Which biaxial strain in the (001) plane gives NbP (I4_1md) a density of 6.30 g/cm³, within 0.01 g/cm³? Runs with PBE in Quantum ESPRESSO are used to find it. Runs are available only at 0, +1, +2 and +3 %.

The first run, at 0 %, gives 6.43 g/cm³. The last result was too high. The next setting was chosen on the side indicated by a known effect. That effect is that stretching a crystal usually lowers its density. With +1 %, the value is 6.37 g/cm³. A linear estimate from the last two runs puts the target near +2.2 %. The closest setting is +2 %, which gives 6.30 g/cm³. The target of 6.30 g/cm³ is reached within the tolerance. The search ends here after three runs.

The table below lists all runs described above, in the order in which they were made.

```
strain (%)  density (g/cm³)
0                      6.43
1                      6.37
2                      6.30
```